Which of 10 crystals of space group P-6m2 has a shear modulus of 16.4 GPa, within 0.7 GPa? The shear modulus is calculated with EAM in LAMMPS, one candidate at a time. For each candidate, previous calculations provide the volume per atom, as shown below.

| candidate | volume per atom (Å³) |
|---|---|
| FeNi9 | 11.047 |
| CoNiPd | 12.577 |
| FePd9 | 14.534 |
| FePt9 | 14.682 |
| CoNi2Pd | 12.149 |
| FeNi2 | 11.193 |
| CoNi4Pd5 | 13.253 |
| Co6NiPt | 11.351 |
| MgAl7 | 17.463 |
| Ni5Pd | 11.761 |

For crystals of space group P-6m2, previous results indicate that the shear modulus is mostly lower where the volume per atom is larger. Candidates are chosen accordingly.

For the first candidate, CoNi2Pd, the shear modulus is found to be 53.7 GPa. This is too high, so a crystal with a larger volume per atom is taken next: MgAl7, whose volume per atom is 17.463 Å³. It gives 16.5 GPa. This crystal fulfils the requirement. No further candidates are examined.